Finding the biaxial strain in the (0001) plane that gives Ga3In9TeSe6S5 (P31m) a chosen density

What biaxial strain in the (0001) plane gives Ga3In9TeSe6S5 (P31m) a density of 5.010 g/cm³, within 0.010 g/cm³? PBE+D3(BJ) calculations in VASP provide the answer. Calculations are available only at -3, -2, -1 and 0 %.

The first run, at -2 %, gives 5.166 g/cm³.

0 % comes next and gives 5.017 g/cm³. It was chosen because the value so far is too high and stretching a crystal usually lowers its density. That lies close enough to the target of 5.010 g/cm³, and the search stops here.